Target: an effective hole mass of 0.30 mₑ, within 0.02 mₑ, among 10 crystals that contain gallium. Candidates are computed in turn with TASK in GPAW. Relaxation of the structures was done earlier with r2SCAN, not with the method used here. The table lists the band gap of each candidate, as known from earlier calculations.

```
candidate	band gap (eV)
Li2Ga2SeS3 (C2)	4.37
Li2Ga2Se3S (C2)	3.85
Ga2CdSnAs4 (I-42m)	0.71
LiGaSe2 (I-42d)	3.64
GaBAs2 (P-4m2)	1.15
LiGaSeS (I2_12_12_1)	4.15
GaN (wurtzite)	3.09
GaP (wurtzite)	2.33
Ga2CdGeAs4 (I-42m)	0.93
GaBN2 (P-4m2)	4.19
```

Since a larger band gap has mostly meant a larger effective hole mass for crystals that contain gallium in earlier results, the next candidate is picked by its band gap. The first candidate, GaN, gives 0.43 mₑ. This is too high. The next candidate should have a smaller band gap. GaP, at 2.33 eV, gives 0.31 mₑ. This crystal is the one the search was looking for.